A wanted density among crystals of space group Amm2 that contain tin

Here, 16 crystals of space group Amm2 that contain tin are candidates. One of them should have a density of 8.122 g/cm³, within 0.200 g/cm³. The candidates are calculated one by one with PBEsol, using SIESTA 5.4.2.

The mean atomic mass is already known for each candidate. It is listed below.

| candidate | mean atomic mass (u) |
|---|---|
| Cu5AuSn2 | 94.0 |
| Cu4AgAu3Sn4 | 119.0 |
| Ba2Zr4SnPbO12 | 57.9 |
| In3Au2Pd2Sn | 133.7 |
| In3Cu2Sn | 98.4 |
| Co2Cu3AgSn2 | 81.7 |
| NiCu4Au3Sn4 | 114.9 |
| AgAu2Sn | 155.1 |
| SnPbO3 | 74.8 |
| CuAg11Sn4 | 107.8 |
| Cu5AgSn2 | 82.9 |
| BaSn2PbO6 | 67.8 |
| Cu4Au3PdSn4 | 118.9 |
| SnH5CI3N2 | 45.4 |
| Ni2Cu3AgSn2 | 81.7 |
| WSnO5 | 54.6 |

Earlier results are available for crystals of space group Amm2 that contain tin. They show that those with a higher mean atomic mass mostly have a higher density, and the candidates are chosen accordingly.

First, CuAg11Sn4 is calculated. The result is 9.920 g/cm³. The value is too high. The next candidate, Co2Cu3AgSn2, has a lower mean atomic mass (81.7 u). For it, 9.706 g/cm³ is obtained. Too high a value is found. Next comes BaSn2PbO6, whose mean atomic mass is lower, at 67.8 u. The result is 7.983 g/cm³. This crystal is accordingly the one looked for, and no further crystals are examined.